Finding the thickness of a film with (100) faces that gives WMo5 (C2/m) a chosen surface energy

For WMo5 (C2/m), the task is to find the thickness of a film with (100) faces at which the surface energy equals 2.827 J/m² to within 0.005 J/m². The runs below are SevenNet-0 calculations done in SevenNet 0.13.0. Keep in mind that the settings are fixed in advance. Only 3.8, 7.7, 11.5 and 15.4 Å can be used.

The first run, at 3.8 Å, gives 3.034 J/m². The first run was made at an extreme setting, and the result was above the target. This leaves settings on one side only. We therefore try 7.7 Å next and obtain 2.924 J/m². The value moved toward the target, though not far enough. So we continue to 11.5 Å, which gives 2.837 J/m². The direction is right and the step too small. The next run, at 15.4 Å, gives 2.824 J/m². This is within the tolerance, so the search ends after four runs.